Controlling the mean nearest-neighbour distance of ZnAg (P4/mmm) by shear strain between [110] and [001]

The question is at which shear strain between [110] and [001] the mean nearest-neighbour distance of ZnAg (P4/mmm) reaches 2.684 Å, within 0.003 Å. Calculations with PET-MAD-S 1.6 in UPET 0.3.1 answer it. Calculations are available only at 0, +1.5, +3 and +4.5 %, so the answer must be chosen from these settings.

At 0 %, the starting point, the result is 2.724 Å.

A value above the target at the extreme first setting leaves only the settings on one side. Of these, +3 % comes next and yields 2.686 Å. The target of 2.684 Å is thereby reached within the tolerance, after two runs in total.